Goal of this workflow: a strain normal to the plane of 0.4 % (within 0.1 %) for TiAsCl (P3m1), reached by adjusting the biaxial strain in the (0001) plane. Each run is an LDA calculation in CP2K. Only the following settings are available for runs: -1, -0.5, +0.5 and +1 %.

We start at +0.5 % and get −0.2 %.

Running −1 % next gives 0.5 %. This setting was chosen because the value was too low and a crystal that is stretched in a plane usually gets thinner across it. This is within the tolerance of the target, so the search stops here.